Calculations with PBE, carried out in CP2K 2026.2, were used to determine the biaxial strain in its plane at which the band gap of WS2 (single layer) equals 1.08 eV within 0.05 eV. Calculations are available only at the following settings: -1.5, 0, +1.5 and +3 %.

A first calculation at 0 % gives 1.84 eV. As the result exceeds the target and its dependence is not yet known, a further run is made at +1.5 %. It gives 1.45 eV.

On a straight line through the last two results, the target lies at approximately +2.9 %. At +3 %, the closest available setting, the value is 1.10 eV. The search therefore ends, having required three runs in total.